Crystals of space group P3m1 that contain nitrogen: a search on elastic constant C13

Which of 14 crystals of space group P3m1 that contain nitrogen gives an elastic constant C13 of 155.0 GPa? We accept results within 7.0 GPa. Calculations use PET-OMAD-S in UPET 0.3.1, one candidate at a time. The table below shows the formation energy for each candidate. These values come from earlier calculations.

```
candidate     formation energy (eV/atom)
ScAlN2                             -1.55
Ga6PN5                             -0.45
Ga2InBiN2                          -0.06
TiMo3CN3                           -0.81
HfTiNbN3                           -1.69
In6AsPN4                            0.08
AlInAs2N4                           0.19
Al4Ga2As5N                         -0.30
ZrHfTi2Nb2N6                       -1.69
ScGa2In3N6                         -0.44
YScGaN3                            -1.31
Y3Al2InN6                          -1.10
ScAl2In3N6                         -0.70
CsAu3IN                             0.10
```

In earlier results for crystals of space group P3m1 that contain nitrogen, candidates whose formation energy is higher mostly have an elastic constant C13 that is lower. We rely on this when choosing.

For TiMo3CN3, the first candidate, we get 195.1 GPa. The result is above the target. The next candidate should have a higher formation energy. We take ScGa2In3N6, whose formation energy is -0.44 eV/atom, and get 93.8 GPa. A linear estimate from the last two points suggests a formation energy near -0.66 eV/atom. The closest remaining crystal is ScAl2In3N6, at -0.70 eV/atom. The result is 102.4 GPa. The search has stopped without a match. Going by the results so far and the search rule, the wanted crystal should have a formation energy between -0.81 eV/atom and -0.70 eV/atom. None of the untried candidates falls in that range. The closest result was TiMo3CN3's, at 195.1 GPa.